WC calculations in FLEUR MaX-R8.1, done one candidate at a time, are used to find which of 13 crystals of the CsCl type has a Drude plasma energy within 0.20 eV of 9.35 eV. All calculations start from structures previously relaxed with PBEsol.

The following table collects the Fermi velocity of the candidates, as obtained in earlier calculations.

| candidate | mean Fermi velocity (×10⁵ m/s) |
|---|---|
| LaHg | 3.53 |
| LuAu | 7.19 |
| CuPd | 3.75 |
| TiRu | 7.36 |
| GaRu | 4.80 |
| AlRu | 5.69 |
| YCu | 5.84 |
| MgAg | 12.86 |
| BaCd | 6.33 |
| ZnAu | 15.24 |
| CdAg | 14.61 |
| LaMg | 3.74 |
| YAu | 6.04 |

We can use a trend from earlier results for crystals of the CsCl type: those with a higher Fermi velocity mostly show a higher Drude plasma energy.

The first candidate is YCu, and its Drude plasma energy comes out as 5.27 eV.

The result lies below the target, so we pick CdAg, whose Fermi velocity of 14.61 ×10⁵ m/s is higher. Its result is 9.25 eV.

This matches the target of 9.35 eV within the tolerance, so this crystal is the one we were looking for, found after two runs.